Here we search 11 crystals of two elements for one with a density of 14.77 g/cm³, accepting a deviation of 0.50 g/cm³. The calculations, made one candidate at a time, use r2SCAN+rVV10 in VASP 6.6.1.

To guide the search we use the mean atomic mass, which is known for each candidate and shown in the following table.

| candidate | structure | mean atomic mass (u) |
|---|---|---|
| FePt | CsCl type | 125.46 |
| TaP | NiAs type | 105.96 |
| NbW3 | Ama2 | 161.11 |
| Al4C3 | R-3m | 20.57 |
| ZrS2 | fluorite | 51.78 |
| CrSe2 | P6_3/mmc | 69.98 |
| Se2C | Pna2_1 | 56.65 |
| ZrCu | CsCl type | 77.39 |
| CsBr | CsCl type | 106.41 |
| PdTe2 | CdI2 type | 120.54 |
| SnC | zinc blende | 65.36 |

Within crystals of two elements, earlier results show that the density is mostly higher when the mean atomic mass is higher. This observation guides the choice that follows. The first candidate is NbW3, with a calculated density of 16.15 g/cm³. Because this is too high, the next run is for FePt, a crystal with a lower mean atomic mass (125.46 u). It yields 14.80 g/cm³. Since the value lies within the tolerance, this is the crystal we set out to find. In total the search required two runs.